Which of 8 crystals that contain iodine has an effective electron mass of 0.35 mₑ, within 0.01 mₑ? To answer this, we calculate the effective electron mass with LDA in VASP, one candidate at a time. These calculations start from structures that had been relaxed with PBE, not with the method used for the values themselves.

Earlier calculations already give the band gap of each candidate, as listed in the table below.

| candidate | band gap (eV) |
|---|---|
| NaGeI3 (P2_1/m) | 2.2 |
| Cs2SnI3Br3 (Fmm2) | 0.4 |
| LiGaAsI (R3m) | 0.6 |
| TlPbI3 (Cmcm) | 2.0 |
| TlGeI3 (P2_1/m) | 1.8 |
| Cs2SnI3Cl3 (Fmm2) | 0.7 |
| Cs2SnI3BrCl2 (Cm) | 0.6 |
| RbGeI3 (P2_1/m) | 2.2 |

Among crystals that contain iodine, earlier results show a general pattern: where the band gap is larger, the effective electron mass is mostly larger as well. This helps guide the search.

First we calculate TlGeI3 and obtain 0.33 mₑ.

Below the target: a larger band gap is needed, and TlPbI3, at 2.0 eV, gives 0.35 mₑ.

With this result the search ends: this crystal is the one that was looked for.